This part looks for a crystal among 13 crystals of space group Cm that contain arsenic whose longitudinal speed of sound is 6.41 km/s, with a tolerance of 0.20 km/s. Candidates are calculated one after the other with PET-OMAD-S, using UPET 0.3.1.

The volume per atom of each candidate is already known from earlier calculations and is listed in the table below.

```
candidate      volume per atom (Å³)
Al4SbAs2P                     23.65
Mg6BiAs3                      22.84
Al3SbAsP                      23.89
AlGa2InAs2N2                  17.43
Al2In4Sb2AsP3                 26.64
Al4SbAsP2                     22.99
B4AsP3                        12.07
Al4GaSb4As                    27.73
Al5SbAs3P                     23.46
B6AsP5                        11.87
AlB4SbAs4                     16.07
Al7InSb7As                    28.88
Al7Sb4As3                     26.27
```

For crystals of space group Cm that contain arsenic, previous calculations suggest that a larger volume per atom usually goes together with a smaller value of the longitudinal speed of sound. The search made use of this trend.

The first candidate is Al4SbAsP2, and its longitudinal speed of sound comes out as 5.94 km/s. Since the result is below the target, a crystal with a smaller volume per atom is chosen next. This is Mg6BiAs3, whose volume per atom is 22.84 Å³, and it gives 4.09 km/s. Here the rule of thumb fails, because the result for Mg6BiAs3 moved away from the target. The volume per atom alone does not decide the outcome, so the search continues. Since the result is below the target, a crystal with a smaller volume per atom is chosen next. This is AlB4SbAs4, whose volume per atom is 16.07 Å³, and it gives 6.34 km/s. This result is close enough to the target of 6.41 km/s, so the search ends with this crystal after three runs.